Calculations with PBEsol (VASP) were used to establish which pressure brings the transverse speed of sound of NaBr (rock salt) to 2.15 km/s, with a tolerance of 0.01 km/s. Only the settings 0, 2, 4 and 6 GPa were accessible in the calculations.

The search begins at 0 GPa, where the result is 1.93 km/s.

At the outermost setting the value already fell short of the target, which leaves settings on one side only. Of these, 2 GPa is run next, with a result of 2.06 km/s.

The linear estimate based on the last two runs is about 3.4 GPa. Running at the nearest available setting, 4 GPa, yields 2.14 km/s.

That is close enough to 2.15 km/s, and the search concludes after three runs.